**The volume per atom of crystals of space group I4/mmm and a search for a target value**

Using PET-OMat-S in UPET 0.3.1, I calculate the volume per atom of one candidate at a time until one of 13 crystals of space group I4/mmm reaches 10.770 Å³, within 0.700 Å³. As a guide, here is the known mean atomic mass of each candidate.

```
candidate   mean atomic mass (u)
Ca4Sb2O                       60
VMo2                          81
In2CoF4                       52
Cd3Se2S                       88
Ti3Ga                         53
Ni                            59
TiAl3                         32
AlGaFe4Co6                    56
Sc2NiO4                       30
CaLaIn2                      102
Ba2HfS4                       83
Sr2TiO4                       41
CaPd2As2                      81
```

Earlier results on crystals of space group I4/mmm link a higher mean atomic mass to a larger volume per atom in most cases, and I rely on that when picking candidates.

I start with Cd3Se2S, whose volume per atom comes out as 22.826 Å³.

That is too high, so I turn to a crystal with a lower mean atomic mass: In2CoF4, whose mean atomic mass is 52 u. It gives 17.444 Å³.

Since the value is too high, I choose a crystal with a lower mean atomic mass, namely Sc2NiO4 at 30 u. Its result is 11.178 Å³.

So this is the crystal the search was after, and I stop here.